The task is to find the biaxial strain in the (100) plane at which NiPtSi2 (Pmc2_1) has a mean nearest-neighbour distance of 2.3304 Å, to within 0.0010 Å. Calculations with PBE, run in VASP 6.6.1, are used for this. The admissible settings are -2.4, -1.6, -0.8 and 0 %, and no values between them are computed.

A first calculation at 0 % gives 2.3387 Å. Result so far: too high. Physical basis for the next step: stretching a crystal usually moves its atoms apart. Next setting: -1.6 %, giving 2.3276 Å.

The target lies between the results at -1.6 % and 0 %, so the next run is at -0.8 %, between the two. It gives 2.3334 Å. The target of 2.3304 Å falls between the results of two adjacent settings, -1.6 % and -0.8 %. Both miss the tolerance. The nearer result belongs to -1.6 % and is 2.3276 Å. On a straight line between the two results, the target is reached at about -1.21 %.